We look among 15 crystals of space group Cmmm for one with a density of 7.7 g/cm³, within 0.2 g/cm³. The density is calculated with LDA in SIESTA, one candidate after another.

For every candidate we already know the mean atomic mass, as given in the following table.

| candidate | mean atomic mass (u) |
|---|---|
| TaGe | 126.79 |
| GaIn3 | 103.55 |
| IrRuO4 | 59.55 |
| HfTi2N | 72.06 |
| TiWO4 | 49.28 |
| WMoO4 | 57.30 |
| TaSO | 76.34 |
| Hf3TiSe8 | 101.26 |
| VSi | 39.51 |
| NbCrSe4 | 76.80 |
| NbMoSi4 | 50.20 |
| V4CN3 | 32.23 |
| TaWO4 | 71.46 |
| VPO4 | 24.32 |
| Ti4CN3 | 30.69 |

We know from earlier results that, within crystals of space group Cmmm, a higher mean atomic mass usually comes with a higher density, and we let this guide the choice.

1. Our first calculation is for TaWO4, and the result is 10.7 g/cm³.
2. We are above the target, so a crystal with a lower mean atomic mass comes next. For VPO4, with 24.32 u, the value is 4.8 g/cm³.
3. Drawing a straight line through the last two results, we expect the target near a mean atomic mass of 47.49 u. The closest remaining candidate is TiWO4 (49.28 u), which yields 7.8 g/cm³.

This crystal therefore meets the target of 7.7 g/cm³ within the tolerance, and the search ends after three runs.